This section searches 16 crystals of space group C2 for one with a volume per atom of 23.3 Å³ within 0.7 Å³. Each candidate's volume per atom is calculated in turn with PBE, using VASP.

The mean atomic mass is already known for every candidate and is listed below.

| candidate | mean atomic mass (u) |
|---|---|
| Na4ICl3 | 41 |
| Al3Ga2P5 | 38 |
| Zn4S3O | 47 |
| Se | 79 |
| CaMg3Si4O12 | 21 |
| Mg5ZnO6 | 24 |
| TaSn | 150 |
| Cd2HgS3 | 87 |
| InSe | 97 |
| Al2Ga3As5 | 64 |
| AlB3Sb4 | 68 |
| SiGe | 50 |
| Hf4Si4HO16 | 43 |
| Si3B5 | 17 |
| Li3F2 | 12 |
| MoSi7 | 37 |

Among crystals of space group C2, a higher mean atomic mass has mostly gone with a larger volume per atom in earlier results. This trend is used to choose which candidate to try.

1. Zn4S3O is taken first, and its volume per atom is 17.9 Å³.
2. The result lies below the target. The next choice, Se, has a higher mean atomic mass of 79 u and gives 29.8 Å³.
3. Drawing a straight line through the two latest results gives a mean atomic mass of about 62 u. Al2Ga3As5, with 64 u, is the nearest of those remaining and gives 23.7 Å³.

That matches the target of 23.3 Å³ to within tolerance, so this crystal is the one sought, found after three runs.